Screening films with (11-20) faces for a chosen ionisation energy

Among 13 films with (11-20) faces, I want the one whose ionisation energy comes to 4.300 eV within 0.100 eV. The ionisation energy is calculated with r2SCAN in VASP 6.6.1, candidate by candidate. The geometries come from an earlier relaxation with LDA. From earlier calculations I already have the band gap of each candidate:

| candidate | crystal structure | film | band gap (eV) |
|---|---|---|---|
| YScAlN3(11-20) | P3m1 | 9.5 Å | 1.294 |
| GaInN2(11-20) | – | 8 Å, In at the surface | 1.123 |
| Y2Ga5In3N10(11-20) | – | 8 Å, Y at the surface | 1.618 |
| B3SbAsP(11-20) | P3m1 | 6.8 Å | 0.522 |
| SrAgAs(11-20) | P6_3/mmc | 8.9 Å | 0.563 |
| AlGa4As3P2(11-20) | R3m | 7.8 Å | 1.312 |
| MgZnO2(11-20) | R3m | 6.4 Å | 2.416 |
| Ba2PCl(11-20) | R-3m | 11.4 Å | 1.014 |
| Mg2SeS(11-20) | R3m | 10.1 Å | 3.616 |
| TiClF(11-20) | P6_3/mmc | 8.1 Å | 0.451 |
| In3AsP2(11-20) | P3m1 | 8.3 Å | 1.520 |
| LiNbO3(11-20) | R3c | 7.6 Å | 3.051 |
| NaLuS2(11-20) | R-3m | 7.6 Å | 2.980 |

Among films with (11-20) faces, a larger band gap has mostly gone with a higher ionisation energy in earlier results, so I let the band gap guide my choice. The first crystal I calculate is B3SbAsP(11-20), with an ionisation energy of 5.255 eV. That is above the target. I move to a smaller band gap and take TiClF(11-20) (0.451 eV), which gives 4.276 eV. This is the crystal sought. Search finished after two runs.